What pressure gives LaCo5 (P6/mmm) the wanted change in volume per atom

I want the pressure at which LaCo5 (P6/mmm) has a change in volume per atom of −6.7 %, to within 0.2 %. The runs are PBEsol calculations in VASP. Runs are possible at 3, 6, 9 and 12 GPa only, so I have to work with those points.

First run at 3 GPa: −1.9 %. Result of the first run too high, and that run used the extreme setting at its end of the range. So I can only move one way. 9 GPa gives −5.3 %. The linear estimate from the last two runs is about 11.5 GPa. Nearest setting available: 12 GPa. Result: −6.8 %. That is within the tolerance, so I stop here after three runs.